A search of crystals of three elements for a given band gap

Among 9 crystals of three elements, one is to be found whose band gap equals 1.34 eV within a tolerance of 0.10 eV. The candidates are calculated one after another, with r2SCAN+rVV10 in VASP 6.6.1.

The table below lists the formation energy of the candidates, taken from earlier calculations.

| candidate | structure | formation energy (eV/atom) |
|---|---|---|
| FeNi2Pt | Pmmm | -0.14 |
| Na2Mg3Te4 | P-43m | -0.98 |
| WSeS | R3m | -0.78 |
| Mn3WO6 | R-3 | -2.17 |
| ScGaN2 | P3m1 | -1.27 |
| LaYO3 | P3m1 | -3.85 |
| TaPt2S6 | C2/m | -0.67 |
| ZnCd3Te4 | P-43m | -0.51 |
| ReMo3Se8 | Imm2 | -0.60 |

The selection is guided by earlier results for crystals of three elements, in which a higher formation energy mostly accompanies a smaller band gap.

A first calculation is made for LaYO3, giving 4.44 eV.

Since the result exceeds the target, the next candidate should have a higher formation energy. ScGaN2 is chosen (-1.27 eV/atom), and 2.54 eV is obtained.

The value lies above the target. A candidate with a higher formation energy is therefore needed, and ZnCd3Te4, with -0.51 eV/atom, is calculated, giving 1.28 eV.

This crystal meets the target within the tolerance, and no further candidates are examined after three runs.